At what biaxial strain in the (0001) plane does AlBN2 (R3m) reach a mean nearest-neighbour distance of 1.668 Å, within 0.001 Å? Calculations with PET-OMat-S in UPET can answer that, as follows. Runs can be set up at -1.5, 0, +1.5 and +3 %, but not at any setting other than these.

At 0 % the result is 1.660 Å.

Here it helps to recall that stretching a crystal usually moves its atoms apart. The value is currently too low, so the next run uses +3 % and gives 1.675 Å.

From a straight line through the two most recent results, the target should be at about +1.6 %. The run at +1.5 %, as close as possible to that, gives 1.668 Å.

That counts as a match for the target, and the search is finished after three runs.